The question is which of 11 crystals that contain titanium has a density of 2.52 g/cm³, within 0.30 g/cm³. The density is calculated with PBE in VASP, for one candidate at a time.

The mean atomic mass is already known for all candidates. It is given in the table below.

```
candidate,mean atomic mass (u)
SrTiTe2 (R-3m),97.7
TiSi (rock salt),38.0
Ti2Os (I4_1/amd),95.3
TiTaAlWC4 (Ima2),61.0
Ti3H (Fm-3m),36.2
Ti2Se3 (R-3m),66.5
TiGaSe3 (P4/mmm),70.9
TiB3 (Cu3Au type),20.1
TiC2 (P4/mmm),24.0
TiPb3O (Pm-3m),137.1
TiAl5 (I4/mmm),30.5
```

Earlier work on crystals that contain titanium gives a rule. A higher mean atomic mass mostly means a higher density. The search follows this rule.

TiGaSe3 is the first candidate. Its density is 5.44 g/cm³.

This is too high. So the next candidate should have a lower mean atomic mass. It is TiAl5, with a mean atomic mass of 30.5 u. It gives 2.56 g/cm³.

So this crystal meets the target of 2.52 g/cm³. The search stops.